# Finding the pressure that gives LiHfTiBiO6 (F-43m) a target change in volume per atom

The goal is a change in volume per atom of -5.9 %, within 0.2 %, for LiHfTiBiO6 (F-43m), and the setting we vary is the pressure. All runs use PET-OMat-S in UPET 0.3.1. Only the settings 3, 6, 9 and 12 GPa are available for runs, so the search is limited to these.

A first run at 3 GPa comes out at -1.7 %. Since the extreme setting we began with gave a value that was too high, the search could only proceed in one direction. Running 9 GPa next gave -4.6 %.

Fitting a straight line through the two most recent results gives about 11.7 GPa, and the nearest setting, 12 GPa, yields -5.9 %. This lies within the tolerance of the target, so the search ends here, after three runs.

Taken together, the calculations above make up the following sequence of runs.

| pressure (GPa) | change in volume (%) |
|---|---|
| 3 | -1.7 |
| 9 | -4.6 |
| 12 | -5.9 |